**Screening of crystals that contain oxygen for a target density**

It is to be found which of 17 crystals that contain oxygen reaches a density of 6.720 g/cm³ to within 0.200 g/cm³. For this, r2SCAN calculations in VASP are run on one candidate at a time.

For all candidates, the mean atomic mass is known in advance. The values are given in the following table.

| candidate | mean atomic mass (u) |
|---|---|
| GeO2 (I4_1/amd) | 34.9 |
| Sr3SnO (Pm-3m) | 79.5 |
| LuYTaNbO8 (P2) | 55.5 |
| HfGeO4 (I4_1/a) | 52.5 |
| Si2SnPbO8 (Pm) | 42.5 |
| CsRe2BiO8 (P-3m1) | 70.2 |
| BaO (NiAs type) | 76.7 |
| NaLaRu2O6 (P4/mmm) | 46.0 |
| Cu2As2O7 (C2/m) | 35.4 |
| MnZnSb2O7 (C2) | 43.3 |
| CrHO2 (Cmcm) | 21.3 |
| Mg3Hf2O7 (Cmc2_1) | 45.2 |
| LuBi2ClO4 (P4/mmm) | 86.5 |
| Sc2TaN3O (Immm) | 47.0 |
| CaAg2SiO4 (I-42m) | 43.5 |
| WO3 (R-3c) | 58.0 |
| TaPb2BiO6 (Pmna) | 90.0 |

For crystals that contain oxygen, it is known from earlier results that a higher mean atomic mass mostly goes with a higher density. Candidates are chosen with this in mind.

A first calculation was made for HfGeO4, giving 8.503 g/cm³.

The last result lies above the target, which points to a crystal with a lower mean atomic mass. GeO2, at 34.9 u, produces 5.531 g/cm³.

The linear estimate based on the last two results is a mean atomic mass of about 41.9 u. Since Si2SnPbO8, with 42.5 u, comes nearest among the remaining candidates, it was chosen, and 6.848 g/cm³ was found.

Since this crystal meets the target, it is taken as the result of the search, which required three runs.